Identifying a crystal with the target ionisation energy among films with (001) faces

Among 9 films with (001) faces, we look for one with an ionisation energy of 4.01 eV within 0.09 eV, calculating candidates one at a time with RPBE in GPAW. Structural relaxation was carried out beforehand with PBE.

From earlier calculations, the candidates have the following band gaps.

| candidate | crystal structure | film | band gap (eV) |
|---|---|---|---|
| HfO2(001) | – | 8 Å, Hf at the surface | 3.1 |
| SiGeN2O(001) | P2_1 | 9.7 Å | 2.6 |
| CdSb4(001) | P2_1/c | 4.5 Å | 0.5 |
| Li2CO3(001) | C2/c | 5.8 Å | 4.8 |
| Hf3W2O10(001) | – | 8 Å, W at the surface | 0.4 |
| PbF2(001) | Pnma | 15.7 Å | 4.4 |
| ZrSiO4(001) | I4_1/a | 5.3 Å | 3.9 |
| HfTiO4(001) | P2/c | 10.2 Å | 2.3 |
| MgTi2O5(001) | Cmcm | 5.1 Å | 2.7 |

Among films with (001) faces, a larger band gap has mostly gone with a higher ionisation energy in earlier results. The choice is guided by this. We start with HfTiO4(001), whose ionisation energy comes out as 5.91 eV. A smaller band gap should lower the result, so Hf3W2O10(001) (0.4 eV) is calculated next, giving 3.80 eV. Linearly, the last two results point to a band gap of about 0.6 eV. Among the remaining candidates, CdSb4(001) (0.5 eV) is closest. It gives 3.96 eV. This is the crystal sought, and the search ends.